The aim is to find, among 14 films that contain mercury, a crystal whose electron affinity is 3.856 eV within 0.040 eV. Each candidate is calculated in turn with HSE06 in VASP 6.6.1. Before these calculations, all structures had been relaxed with PBEsol. From earlier calculations, the band gap of every candidate is already known.

| candidate | crystal structure | film | band gap (eV) |
|---|---|---|---|
| HgZnTe2(11-20) | R3m | 8.9 Å | 1.835 |
| Hg3Te2Se(11-20) | P3m1 | 6.8 Å | 1.380 |
| HgSe(110) | zinc blende | 8.8 Å | 1.279 |
| Hg2TeS(11-20) | P3m1 | 8.8 Å | 1.531 |
| ZnHgTeSe(11-20) | P3m1 | 8.6 Å | 1.922 |
| Zn3Hg2SeS4(010) | Imm2 | 4.0 Å | 2.442 |
| ZnHgSeS(11-20) | P3m1 | 4.0 Å | 3.082 |
| Ga10Hg5Se6S4(010) | – | 9 Å, S at the surface | 1.385 |
| MgHgTeSe(11-20) | R3m | 11.1 Å | 1.725 |
| Zn3Hg3Se4S2(100) | – | 11 Å, S at the surface | 1.861 |
| CdHgS2(11-20) | P3m1 | 6.2 Å | 2.645 |
| ZnCdHgSe3(11-20) | P3m1 | 4.2 Å | 2.616 |
| CdHgSeS(11-20) | R3m | 4.2 Å | 2.463 |
| MgHg2SeS2(11-20) | P3m1 | 8.4 Å | 2.117 |

Among films that contain mercury, a larger band gap mostly goes with a smaller electron affinity, according to earlier results. The choice of candidate follows this.

The search starts with Hg2TeS(11-20), which gives 4.226 eV.

The result is too high. Next is MgHg2SeS2(11-20), whose band gap is larger at 2.117 eV, and it gives 4.186 eV.

That is too high, so a crystal with a larger band gap comes next: CdHgS2(11-20), with 2.645 eV. It gives 3.864 eV.

It is therefore the crystal that was sought, and no further candidates need checking.